The question was which of these 14 tantalum-doped crystals has a change in volume per atom of -0.5 %, give or take 0.1 %. I ran the candidates one by one with PBEsol in VASP.

These are the distances to the site's neighbours from earlier calculations, one per candidate.

| candidate | crystal structure | defect | mean distance to neighbours (Å) |
|---|---|---|---|
| V3B2 | P4/mbm | Ta-doped, cell of 30 atoms | 2.32 |
| Ba2ZrTiO6 | P4mm | Ta-doped, cell of 40 atoms | 1.99 |
| WSi2 | I4/mmm | Ta-doped, −0.5% biaxial strain in the (001) plane, cell of 27 atoms | 2.62 |
| W7Mo | C2/m | Ta-doped, cell of 24 atoms | 2.75 |
| ZrHf3O8 | Amm2 | Ta-doped, cell of 24 atoms | 2.00 |
| HfTi2VO8 | Pm | Ta-doped, cell of 24 atoms | 1.93 |
| Ba2HfPbO6 | Fm-3m | Ta-doped, cell of 40 atoms | 2.02 |
| ZrAlWC | P-6m2 | Ta-doped, cell of 32 atoms | 2.17 |
| NbAl3 | I4/mmm | Ta-doped, cell of 36 atoms | 2.81 |
| KNaVF6 | F-43m | Ta-doped, cell of 36 atoms | 1.91 |
| TiNiSi2 | P4/mmm | Ta-doped, cell of 32 atoms | 2.65 |
| ZrTi2 | P-6m2 | Ta-doped, cell of 36 atoms | 2.89 |
| K2WO4 | C2/m | Ta-doped, cell of 28 atoms | 1.86 |
| BaSrCr2O6 | Fm-3m | Ta-doped, cell of 40 atoms | 1.97 |

The choice follows a trend seen for tantalum-doped crystals: where the distance to the site's neighbours is larger, the change in volume per atom is mostly smaller.

1. The first candidate was Ta-doped WSi2. Its change in volume per atom came out at 0.5 %.
2. The value was too high, so the next candidate needed a larger distance to the site's neighbours. Ta-doped ZrTi2 has 2.89 Å. Its result was -0.6 %.

This one fits, so I stopped here.